This part searches for a value of the strain along [001] under uniaxial stress that brings the uniaxial stress of Ta4VCN4 (Cm) to -14.6 GPa. Results within 1.0 GPa count as a match. The method is PBE, and the program is Quantum ESPRESSO 7.5. The set of possible settings is -3, -1.5, +1.5 and +3 %, and no others can be run.

The search begins at -1.5 %. Here the result is -7.4 GPa.
So far the result is too high. Since more stretching needs more tensile stress, the next setting should be -3 %. The run with -3 % gives -15.1 GPa.
This value is close enough to -14.6 GPa. No further runs are needed.